Target mean nearest-neighbour distance of Cd2SeS (P-4m2): scan over strain along [100] under uniaxial stress

This search looked for the strain along [100] under uniaxial stress at which Cd2SeS (P-4m2) had a mean nearest-neighbour distance of 2.6021 Å, within 0.0005 Å. All runs used PET-OMat-S in UPET. The available settings were -2, -1, 0, +1 and +2 %, and no runs were made at other values.

The first run, at 0 %, gave 2.6088 Å.

So far the value had been too high. It is established that stretching a crystal usually moves its atoms apart, so −1 % was chosen for the next run, and it gave 2.6054 Å.

Drawing a straight line through the last two results gave about −2.0 % for the target. The run at −2 %, the nearest possible setting, gave 2.6021 Å.

With this result inside the tolerance, the search was complete after three runs.